Sought: which of 11 films with (11-20) faces that contain oxygen has an electron affinity of 3.285 eV, within 0.100 eV. The electron affinity is calculated with HSE06@PBE in GPAW, one candidate at a time. Relaxation of the structures was done earlier, with PBEsol, a different method. Earlier calculations give the following values of band gap for the candidates.

```
candidate           crystal structure                    film  band gap (eV)
YAlO3(11-20)                        –   8 Å, O at the surface          5.662
LaAgO2(11-20)                    R-3m                   7.6 Å          3.859
Mg5Zn5Se6O4(11-20)                  –  10 Å, O at the surface          2.768
LiBiO3(11-20)                    R-3c                  10.8 Å          1.246
Li2In2S3O(11-20)                    –   8 Å, O at the surface          3.417
LiNbO3(11-20)                     R3c                   5.1 Å          5.501
LiAlO2(11-20)                    R-3m                  14.0 Å          5.250
Li2TaNbO6(11-20)                  R-3                   7.7 Å          4.705
CaSb2O6(11-20)                  P-31m                   7.9 Å          3.433
LiTaO3(11-20)                     R3c                   5.1 Å          5.670
Al2O3(11-20)                      R3m                   4.5 Å          4.631
```

Previous results for films with (11-20) faces that contain oxygen indicate that a larger band gap mostly comes with a smaller electron affinity. Candidates were chosen with this in mind.

Al2O3(11-20) is calculated first. Its electron affinity comes out as 3.119 eV. The value lies below the target. A smaller band gap is therefore sought, and LaAgO2(11-20), at 3.859 eV, gives 1.438 eV. The rule of thumb fails for LaAgO2(11-20): its result lies further from the target. The band gap therefore does not decide alone. More candidates follow. Since the last value falls short of the target, a candidate with a smaller band gap is chosen. Mg5Zn5Se6O4(11-20) (2.768 eV) gives 3.342 eV. The target is met by Mg5Zn5Se6O4(11-20), at 3.342 eV. The search ends after three runs.